This search uses PBEsol in the unnamed plane-wave code to find the biaxial strain in the (100) plane at which BaSrHfTiO6 (Pmmm) reaches a strain normal to the plane of 0.498 % within 0.100 %. Keep in mind that the search is limited to the settings -2, -1, +1 and +2 %, because runs can only be carried out at these.

A first run at -2 % returns 1.147 %.

The result so far is too high. Since a crystal that is stretched in a plane usually gets thinner across it, the next setting should lie on the side that corrects this, so we ran -1 %, which gave 0.552 %.

That is close enough to the target of 0.498 %, and no further runs were needed. In total the search took two runs.